The aim was to find the pressure at which the lattice parameter a of HfZn2SnO6 (R3) reached 5.26 Å, within 0.01 Å. Each run was a MACE-MPA-0+D3(BJ) calculation in MACE. Only 0, 4, 8 and 16 GPa were available as settings for the runs.

The first calculation was done at 0 GPa and gave 5.32 Å. The value so far was too high. Since pressure usually shortens the lattice parameters, the next run used 4 GPa, which gave 5.29 Å.

A linear estimate from the last two runs put the target at about 8.0 GPa, so the next run was at 8 GPa, the closest setting available. It gave 5.26 Å. Since this lay within the tolerance, the search was complete.